Candidate by candidate, SevenNet-0 calculations in SevenNet 0.13.0 test 10 crystals of space group P2/m for a volume per atom within 0.3 Å³ of 16.5 Å³. The mean atomic mass of every candidate is already known, as the table below lists.

| candidate | mean atomic mass (u) |
|---|---|
| Hf4TaNb3Re4 | 159.87 |
| MgCdB4C4 | 22.80 |
| Co5Ru | 65.96 |
| Hf4Ta3NbRe4 | 174.55 |
| TiTaW2 | 149.12 |
| MnCoAs2P2 | 54.28 |
| FeMo3N4 | 49.97 |
| WMo7N8 | 60.47 |
| Mn3Al6NiCu2 | 42.71 |
| NbW2Mo | 139.13 |

The search draws on a trend in earlier results for crystals of space group P2/m. Those with a higher mean atomic mass mostly show a larger volume per atom. We begin with Hf4TaNb3Re4, which gives 18.7 Å³. Too high. We turn to NbW2Mo, whose mean atomic mass is lower at 139.13 u, and obtain 16.6 Å³. With that, the search finds its crystal and ends.